At which share of Ge replaced by Si does LiFe3Co3Ge4 (R3m) have a volume per atom of 11.83 Å³? Tolerance 0.05 Å³. Runs use PET-OMat-S in UPET. The available settings are 0, 25, 50, 75 and 100 %. Nothing in between can be run.

Run 1, at 0 %, gives 12.59 Å³. The value from the first run was too high. That run was already at an end of the available settings. So the search moves to the one side left. Next is 50 %, with 12.06 Å³.

A line through the last two points hits the target near 72 %. Closest option is 75 %. Got 11.81 Å³. Close enough to 11.83 Å³. Search done after three runs.